I am looking for the share of Ba replaced by Sr at which the mean nearest-neighbour distance of Ba4BiSb (I4mm) comes to 3.46 Å (within 0.01 Å), using PBEsol in GPAW 26.7.0. My runs are restricted to 0, 25, 50, 75 and 100 %.

At 75 % I get 3.38 Å. The value is too low so far. With only one point the direction is unknown, so next I calculated at 50 % and got 3.46 Å. This is within the tolerance, so I stopped the search after two runs.